The aim is to find the pressure at which Zr2Pb2N3F3 (Pmmm) has a lattice parameter c of 8.6626 Å, to within 0.0100 Å. Each run uses PET-OMat-S in UPET. Only the settings 0, 5, 10 and 15 GPa can be computed.

Run one is made at 10 GPa and gives 8.5851 Å. The value so far is too low. Since pressure usually shortens the lattice parameters, the next setting is 0 GPa. It gives 8.7622 Å. A straight line through the last two runs reaches the target at about 5.6 GPa. The nearest available setting is 5 GPa, which gives 8.6610 Å. With the target at 8.6626 Å, the result falls within the tolerance. The search therefore stops.